# Exercise: setting the bulk modulus of WSi2 (I4/mmm) by changing the share of Si replaced by Ge

The goal is to find the share of Si replaced by Ge that brings the bulk modulus of WSi2 (I4/mmm) to 200 GPa, with a tolerance of 1 GPa. Each run is a PET-OMAD-S calculation in UPET. You can only run the calculation at the following settings: 0, 25, 50, 75 and 100 %.

The calculation at 25 % comes out at 208 GPa. We are above the target. To find out which direction helps, we run at 0 % as well, which gives 215 GPa.

A straight line through the last two runs reaches the target at about 54 %. The nearest available setting is 50 %, which gives 200 GPa. The result is within the tolerance, and the search is finished after three runs.